The aim is to find the biaxial strain in the (100) plane at which the minimum direct gap of ScAl2InN4 (Pm) reaches 3.252 eV, within 0.008 eV. This is determined with G0W0@PBE calculations in VASP. The calculations used crystal structures relaxed with PBEsol. Runs are available at 0, +0.5, +1 and +1.5 % and at no intermediate or further settings.

The first run, at 0 %, gives 3.309 eV. With the first run at the edge of the range giving too high a value, the search could only move in one direction. +1 % was therefore used next and gave 3.253 eV. This is within the tolerance, so the search ends after two runs.